Among 13 crystals of three elements we look for a crystal whose minimum direct gap is 2.78 eV to within 0.10 eV. Each candidate is calculated separately with LDA, using Quantum ESPRESSO 7.5. Before these calculations, the structures had been relaxed with a different method, PBEsol. Known mean atomic masses of the candidates:

\begin{tabular}{lr}
\hline
candidate & mean atomic mass (u) \\
\hline
Cd4Te3Se (Pm) & 114 \\
Sc4InN5 (R-3m) & 36 \\
Mg2ZnO3 (I4/mmm) & 27 \\
NaSbO3 (R-3) & 39 \\
Ge2SiN4 (Cc) & 33 \\
Zn2TeS (R3m) & 73 \\
AlInO3 (P6\_3/mmc) & 38 \\
Y2In3N5 (I4/mmm) & 59 \\
Ga2InN3 (P3m1) & 49 \\
CrIn2O6 (P-31m) & 42 \\
Rb3Ca2Cl7 (I4/mmm) & 49 \\
ScInO3 (P3m1) & 42 \\
CdSnO3 (C2/m) & 56 \\
\hline
\end{tabular}

For crystals of three elements, earlier results suggest that a higher mean atomic mass usually comes with a smaller minimum direct gap, so the choice follows that trend. The search begins with AlInO3, and the result is 2.61 eV. The value is too low. Moving to a lower mean atomic mass, we calculate Sc4InN5, whose mean atomic mass is 36 u, and obtain 1.30 eV. Against the rule of thumb, Sc4InN5 lies further from the target than the previous candidate. Factors other than the mean atomic mass also play a part. The search continues. A candidate with a lower mean atomic mass should bring the value up. The next one is Mg2ZnO3, whose mean atomic mass is 27 u, and it gives 3.36 eV. A straight line through the last two results puts the target at a mean atomic mass of about 30 u. Of the remaining candidates, Ge2SiN4 comes nearest (33 u) and gives 2.72 eV. The search ends here after four runs: this crystal meets the target.